# Determination of the biaxial strain in the (0001) plane that yields a prescribed volume per atom in Si2GeSn2 (R3m)

The biaxial strain in the (0001) plane at which the volume per atom of Si2GeSn2 (R3m) reaches 25.7 Å³, within 0.1 Å³, is sought here by calculations with PBEsol in VASP 6.6.1. The settings considered here are restricted to -2, -1, 0, +1 and +2 %.

An initial run is made at 0 % and results in 26.1 Å³.

It is known that stretching a crystal usually gives it more volume. With the current value too high, the calculation was therefore repeated at −1 %, which yielded 25.7 Å³.

The result is therefore sufficiently close to the target of 25.7 Å³, and no further runs were needed.